Target: a minimum optical phonon frequency of 122.80 cm⁻¹, give or take 6.00 cm⁻¹. Candidates: 12 crystals of space group P3m1. Method: PBEsol in the unnamed plane-wave code, one crystal per run. From earlier calculations, the volume per atom of each candidate is already known:

| candidate | volume per atom (Å³) |
|---|---|
| ZnS | 19.213 |
| Ge7Sn | 24.246 |
| Zr2HfC2N | 12.301 |
| Hg4Te2SeS | 30.703 |
| TaNbSi | 17.191 |
| TaMoN | 12.654 |
| AlMoN2 | 11.045 |
| Ti2AlCu | 15.113 |
| GeSbCl | 25.734 |
| Al5GaP6 | 20.409 |
| TiCdN2 | 11.873 |
| TiTaC | 13.135 |

Among crystals of space group P3m1, a larger volume per atom has mostly gone with a lower minimum optical phonon frequency in earlier results, so the search uses that.

TaMoN first. Its minimum optical phonon frequency is 104.80 cm⁻¹. Since that is too low, we pick a crystal with a smaller volume per atom, namely AlMoN2 at 11.045 Å³. It gives 164.96 cm⁻¹. On a straight line through the last two points, the target needs a volume per atom of roughly 12.173 Å³. Nearest among those left: Zr2HfC2N, at 12.301 Å³. It gives 120.39 cm⁻¹. This crystal meets the condition, and the search ends here.